The aim is the strain along [001] under uniaxial stress at which In2AuSn2 (C2/c) has a mean nearest-neighbour distance of 2.914 Å (tolerance 0.001 Å). Runs were done with PET-OMat-S in UPET. Only 0, +1.2, +2.4 and +3.6 % can be run, and nothing in between.

First run, at +1.2 %: 2.901 Å. The value so far is too low. Since stretching a crystal usually moves its atoms apart, the next setting to try is +2.4 %, which gives 2.907 Å. A straight line through the last two runs hits the target at about +3.8 %. The nearest available setting is +3.6 %, which gives 2.914 Å. That is close enough to 2.914 Å to be within the tolerance, so no further runs are needed.